Goal of this workflow: among 14 tin-doped crystals, find one whose maximum gap near the Fermi level is within 0.1 eV of 5.3 eV. The candidates are calculated one at a time in the unnamed code at the r2SCAN+rVV10 level.

The table below lists the distance to the site's neighbours of each candidate, taken from earlier calculations.

| candidate | crystal structure | defect | mean distance to neighbours (Å) |
|---|---|---|---|
| Li4Zn4AsP3 | P-43m | Sn-doped, cell of 48 atoms | 2.597 |
| PbTiO3 | P4mm | Sn-doped, cell of 40 atoms | 2.594 |
| AlInP2 | P-4m2 | Sn-doped, cell of 32 atoms | 2.558 |
| AlBO3 | R-3c | Sn-doped, cell of 40 atoms | 2.180 |
| WTe2 | P6_3/mmc | Sn-doped, cell of 24 atoms | 2.893 |
| ZrP2S6 | P4_2/m | Sn-doped, cell of 36 atoms | 2.413 |
| Sc2O3 | C2/m | Sn-doped, cell of 30 atoms | 2.085 |
| ScAl2In3N6 | P31m | Sn-doped, cell of 36 atoms | 2.072 |
| Y2O3 | C2/m | Sn-doped, cell of 30 atoms | 2.439 |
| Al6Ge5 | R-3c | Sn-doped, cell of 44 atoms | 2.767 |
| GeS | Pnma | Sn-doped, cell of 32 atoms | 2.631 |
| MoS2 | P6_3/mmc | Sn-doped, cell of 24 atoms | 2.977 |
| SiN2 | Pa-3 | Sn-doped, cell of 48 atoms | 2.070 |
| ScAlN2 | P-3m1 | Sn-doped, cell of 48 atoms | 2.186 |

Previous results for tin-doped crystals show maximum gap near the Fermi level mostly decreasing as distance to the site's neighbours increases, so the candidates are chosen with that in mind. To begin, we calculate Sn-doped Y2O3 and obtain 1.9 eV. Below target. Going to a smaller distance to the site's neighbours, we calculate Sn-doped SiN2 (2.070 Å) and get 5.3 eV. This is the crystal we were looking for, and the search ends here.